Solution sheet: ionisation energy of films that contain germanium

Goal: an ionisation energy of 6.165 eV, within 0.090 eV. Candidates: 10 films that contain germanium. Method: PBE in GPAW, one candidate per run. All structures had been relaxed with PBEsol first. That is a different method from the one used here.

We already have the band gap of each candidate from earlier calculations. They are listed below.

| candidate | crystal structure | film | band gap (eV) |
|---|---|---|---|
| SiGeO4(100) | P-42_1m | 6.5 Å | 2.96 |
| Li2GeO3(110) | Cmc2_1 | 14.3 Å | 3.51 |
| Ge2Sn(11-20) | P3m1 | 8.5 Å, H-capped | 0.83 |
| Si4Ge3SnC2(010) | Cm | 3.6 Å | 0.86 |
| Si3Ge2Sn(100) | Imm2 | 8.0 Å, H-capped | 0.88 |
| GeTe(11-20) | R3m | 6.2 Å | 0.59 |
| Si5Ge(010) | Imm2 | 17.4 Å, H-capped | 0.81 |
| Si3Ge(110) | Pmn2_1 | 10.4 Å, H-capped | 1.36 |
| MgGeO3(001) | C2/c | 7.6 Å | 1.97 |
| Ge2SiN4(010) | P2_1/m | 7.6 Å | 1.04 |

Earlier results for films that contain germanium show that a larger band gap mostly goes with a higher ionisation energy. We use this to choose.

Start with Si3Ge(110). The result is 4.936 eV. That is too low. So a crystal with a larger band gap is next: SiGeO4(100), with 2.96 eV. It gives 8.278 eV. The last two results give a straight line. The target lies at a band gap of about 1.95 eV. Of the candidates left, MgGeO3(001) is closest (1.97 eV). It gives 6.560 eV. Answer: none. After three runs, the wanted band gap should fall between 1.36 eV and 1.97 eV. None of the remaining candidates has a band gap in that interval. The nearest result was MgGeO3(001)'s, at 6.560 eV.